Find the strain along [1-100] under uniaxial stress at which Bi6Te5Se (P3m1) has a volume per atom of 32.541 Å³, within 0.020 Å³. The runs use LDA in CP2K 2026.2. Only the settings -2, -1, 0, +1 and +2 % can be used for runs.

Start at 0 %: the result is 32.321 Å³. So far the result is too low, and stretching a crystal usually gives it more volume. This points to +1 %, which gives 32.426 Å³. Drawing a straight line through the last two points puts the target near +2.1 %. We run the nearest setting, +2 %, and get 32.532 Å³. Answer: +2 %, which gives 32.532 Å³. Three runs were needed in all.